Choice of the strain along [010] under uniaxial stress for a wanted mean nearest-neighbour distance in Cu2AgSn (Pm)

The task is set for Cu2AgSn (Pm). At which strain along [010] under uniaxial stress does its mean nearest-neighbour distance come to 2.6671 Å, within 0.0005 Å? Calculations with PET-MAD-S 1.6 in UPET are used to answer this. Available settings: -1.6, -0.8, 0, +0.8 and +1.6 %. No other settings can be run.

First, -0.8 % is tried. It gives 2.6688 Å. The present value is too high. The side to search is set by a known relation: stretching a crystal usually moves its atoms apart. Accordingly -1.6 % is used. It yields 2.6669 Å. With this, the tolerance is met after two runs. No further runs are made.